The task was to determine at which biaxial strain in the (001) plane LaLuAl2O6 (I-42m) has a band gap of 3.735 eV to within 0.020 eV. I answered it with PBE+D4 runs in CP2K. All structures used here had first been relaxed with PBEsol. My runs are restricted to a fixed set of settings, namely -2, -1, 0, +1 and +2 %.

The first run, at +1 %, gave 3.930 eV.

With the value too high and only one run done, I chose 0 % as a probe. It gave 3.836 eV.

The linear estimate from the two latest runs is −1.1 %. Taking the nearest setting, −1 %, I obtained 3.733 eV.

The result lies within the tolerance of the target, so no further runs are needed.